This search goes through 10 films that contain germanium to find one whose minimum direct gap is 0.506 eV, within 0.100 eV. Candidates are run one at a time with PBEsol in the unnamed code. Earlier calculations have already provided the mean nearest-neighbour distance of these candidates. They are listed here.

| candidate | crystal structure | film | mean nearest-neighbour distance (Å) |
|---|---|---|---|
| TiGeO4(100) | Cmmm | 12.8 Å | 1.851 |
| Hg5Ge3Pb2S5(11-20) | – | 9 Å, Pb at the surface | 2.541 |
| ZnGeO3(001) | Pnma | 7.5 Å | 1.901 |
| GeO2(0001) | P3_221 | 11.4 Å | 1.744 |
| SiGe2C(11-20) | P3m1 | 7.0 Å | 2.080 |
| Ag2HgGeSe4(100) | I-42m | 5.9 Å | 2.412 |
| Si4Ge3SnC2(010) | Cm | 3.6 Å | 1.990 |
| GeSn4Te5(100) | I4 | 19.7 Å | 2.933 |
| LiGeBO4(100) | I-4 | 11.3 Å | 1.574 |
| Ga2GeTe(110) | I-42d | 4.2 Å | 2.487 |

The search is guided by a trend seen in earlier results for films that contain germanium. Those with a larger mean nearest-neighbour distance mostly have a smaller minimum direct gap. We start with TiGeO4(100), which gives 1.584 eV. That is too high, so the next candidate has a larger mean nearest-neighbour distance: SiGe2C(11-20), with 2.080 Å. It gives 0.435 eV. Its result is within the tolerance, so the search stops here with this crystal as the answer.